In this example we wanted to know at which pressure the mean nearest-neighbour distance of GaCuO2 (I4mm) reached 1.9680 Å, within 0.0020 Å. We answered this with PBE+D3(BJ) calculations in the unnamed plane-wave code. We restricted ourselves to 0, 4, 8, 12 and 16 GPa, because no calculations could be carried out at any other setting.

At 4 GPa, the first calculation gave 1.9768 Å. We were too high at this stage. Since pressure usually brings the atoms closer together, we moved to 12 GPa, on the side that should correct this. That run gave 1.9593 Å.

A linear estimate from the last two runs put the target near 8.0 GPa. We used 8 GPa, the closest setting we could take, and obtained 1.9682 Å. That result fell within the tolerance of the target, and we ended the search after three runs.

The following table summarizes each run described above, from the first to the last.

| pressure (GPa) | mean nearest-neighbour distance (Å) |
|---|---|
| 4 | 1.9768 |
| 12 | 1.9593 |
| 8 | 1.9682 |